**Target density of states near the Fermi level among crystals of space group P4_2/mnm**

Among 8 crystals of space group P4_2/mnm, I search for a density of states near the Fermi level of 0.303 states/eV per atom within 0.020 states/eV per atom, using PBE in VASP for one candidate after another.

For each candidate, the volume per atom is available from earlier calculations:

```
candidate  volume per atom (Å³)
NiO                        11.9
PdF2                       14.1
VO2                        10.0
MoO2                       11.6
CrO2                        9.6
TaO2                       12.0
CuH2                        8.7
CrF2                       12.9
```

I chose candidates with this in mind: among crystals of space group P4_2/mnm, earlier results show that the density of states near the Fermi level is mostly higher where the volume per atom is larger.

I start with PdF2, whose density of states near the Fermi level comes out at 0.818 states/eV per atom. That is too high, so I take a crystal with a smaller volume per atom next: MoO2, with 11.6 Å³. It gives 0.308 states/eV per atom. With this result, the search is complete. This is the crystal I was after.